## The pressure that gives K2AlAuI6 (P4/mmm) a chosen lattice parameter a

At which pressure does the lattice parameter a of K2AlAuI6 (P4/mmm) reach 5.63 Å? A deviation of 0.01 Å is allowed. The runs use PBE in GPAW 26.7.0. The settings at which a calculation may be performed are restricted to 0, 2, 4 and 6 GPa.

The first result is 5.76 Å. It comes from the run at 0 GPa. So far the result was too high. It is known that pressure usually shortens the lattice parameters. That pointed to 4 GPa as the next setting. The run gave 5.54 Å. A linear estimate from the last two runs points to about 2.4 GPa. The run at 2 GPa is the nearest possible. Its value is 5.63 Å. This is within the tolerance. The search ends here.